At which biaxial strain in the (001) plane does the volume per atom of TaNb7C4N4 (C2) reach 11.264 Å³, within 0.020 Å³? This is determined by calculations with PBEsol in VASP. Runs are possible only at the following settings: 0, +0.8, +1.6 and +2.4 %.

The search begins at +0.8 %, which gives 11.053 Å³. The value so far is too low. Since stretching a crystal usually gives it more volume, the next setting was taken on the side this indicates: +2.4 %, which gave 11.274 Å³. This meets the target of 11.264 Å³ within the tolerance. No further runs were made.